How the mean nearest-neighbour distance of W (bcc) depends on shear strain between [110] and [001]: status of the search

For W (bcc), I want to know at which shear strain between [110] and [001] the mean nearest-neighbour distance equals 2.693 Å to within 0.006 Å. I run SIESTA 5.4.2 with PBEsol at a series of settings to find out. For this question I am limited to the settings 0, +2.25, +4.5 and +6.75 %, and I cannot place runs between them.

I started at +6.75 %, which gives 2.651 Å.

First run: extreme setting, value too low. Remaining settings lie on one side. Run at +4.5 % gives 2.680 Å.

The result is still short of the target, so I went further, to +2.25 %. The result there is 2.709 Å.

I end this search without a setting that fits. The results for the neighbouring settings +2.25 % and +4.5 % lie on either side of 2.693 Å, yet both fall outside the tolerance. I report +4.5 % as the closest, with 2.680 Å, and note that a straight line between the two results would reach the target at about +3.5 %.